## Searching crystals of space group R-3 for a target minimum direct gap

Among 10 crystals of space group R-3, the aim is to find one whose minimum direct gap equals 1.57 eV to within 0.10 eV. Candidates are calculated one after another with optB88-vdW in VASP 6.6.1. All calculations start from structures relaxed beforehand with PBEsol. The following table gives the known mean atomic mass of every candidate.

<table>
<tr><th>candidate</th><th>mean atomic mass (u)</th></tr>
<tr><td>CaSnO3</td><td>41.4</td></tr>
<tr><td>Li8ZrO6</td><td>16.2</td></tr>
<tr><td>MgSnO3</td><td>38.2</td></tr>
<tr><td>ZnSnO3</td><td>46.4</td></tr>
<tr><td>BaZrB2O6</td><td>34.6</td></tr>
<tr><td>Al3GaO6</td><td>24.7</td></tr>
<tr><td>Al3GaS6</td><td>34.3</td></tr>
<tr><td>Li2TaNbO6</td><td>38.4</td></tr>
<tr><td>HfCdB2O6</td><td>40.9</td></tr>
<tr><td>CdSnO3</td><td>55.8</td></tr>
</table>

For crystals of space group R-3, earlier results indicate that the mean atomic mass and the minimum direct gap mostly move in opposite directions: a higher mean atomic mass tends to accompany a smaller value of minimum direct gap. The choice of candidates follows this.

The first candidate is Al3GaO6, with a minimum direct gap of 4.90 eV. Because the result is too high, ZnSnO3 is calculated next. Its mean atomic mass of 46.4 u is higher, and it yields 1.62 eV. This is the crystal that was looked for, and the search ends.